Question: at which pressure does the band gap of ScGe2SbTe5 (P3m1) reach 0.36 eV, within 0.01 eV? I answer it with rev-vdW-DF2 calculations in VASP 6.6.1. My calculations are restricted to 0, 1, 2 and 3 GPa, so the answer has to come from those runs.

At 0 GPa the first run gives 0.40 eV.

The first run already sat at an end of the available settings and gave a value that is too high. Only one direction is left to try. I took 2 GPa, which gives 0.28 eV.

From a straight line through the last two runs the target should lie at about 0.7 GPa. At 1 GPa, the closest I can use, I get 0.35 eV.

That is inside the tolerance, and I need no further runs.